The question considered is which of 13 crystals that contain indium reaches a band gap of 0.674 eV, with a tolerance of 0.060 eV. The band gap is computed candidate by candidate, with HSE06 in VASP.

Values of formation energy from earlier calculations are available for all candidates and are shown here.

```
candidate      structure  formation energy (eV/atom)
LiIn3P2Te2         P-4m2                      -0.528
MgIn2SnAs4            P1                      -0.382
CuInS2             I-42d                      -0.625
InN          zinc blende                       0.041
In2GeTe            I-42d                      -0.221
InAgS2             I-42d                      -0.548
MgInSb      half-Heusler                       0.096
In4CdP4S             R3m                      -0.403
InCd2AgSe4         I-42m                      -0.657
ZnIn2Se4           P-42m                      -0.733
Al5InP6             P3m1                      -0.640
In3Os           P4_2/mnm                      -0.110
Ga3InSb4           P-43m                      -0.231
```

The choice of candidate is guided by earlier results for crystals that contain indium: where the formation energy is higher, the band gap is mostly smaller.

Ga3InSb4 is taken first. Its band gap comes out as 0.445 eV. This result is too low. A crystal with a lower formation energy is therefore next. This is MgIn2SnAs4, with a formation energy of -0.382 eV/atom. It gives 0.642 eV. The search therefore ends with this crystal, having required two runs in total.